**The mean nearest-neighbour distance of MnFe5 (P2/m) as a function of biaxial strain in the (010) plane**

The goal is a mean nearest-neighbour distance of 2.374 Å for MnFe5 (P2/m), with a tolerance of 0.002 Å. We vary the biaxial strain in the (010) plane and calculate each case with PBEsol in the unnamed plane-wave code. The available settings are limited to -1, -0.5, 0, +0.5 and +1 %. Other settings cannot be computed.

We start at 0 %. The result is 2.398 Å. Here the result is too high. Since stretching a crystal usually moves its atoms apart, we can tell where to look rather than guess. The next run uses -0.5 %, and it yields 2.387 Å. A straight line through the last two runs reaches the target at about -1.09 %. The nearest available setting is -1 %, which gives 2.375 Å. We are now within the tolerance, and the search is complete.